At which pressure does the lattice parameter c of CdPbSe2 (P4mm) reach 3.8317 Å, within 0.0200 Å? Calculations with rVV10 in the unnamed code answer this. Only the values 0, 1, 2 and 4 GPa can be sampled in the calculations.

The search begins at 0 GPa, which gives 4.0218 Å. The last value was too high. It is known that pressure usually shortens the lattice parameters. This points to 2 GPa as the next setting. The run gave 3.8695 Å.

Not far enough yet. Continuing in the same direction, the run at 4 GPa gives 3.7668 Å. The search stops here with no result within the tolerance. The neighbouring settings 2 GPa and 4 GPa bracket the target of 3.8317 Å. The closer one is 2 GPa, at 3.8695 Å. A linear estimate between them puts the target at about 2.7 GPa.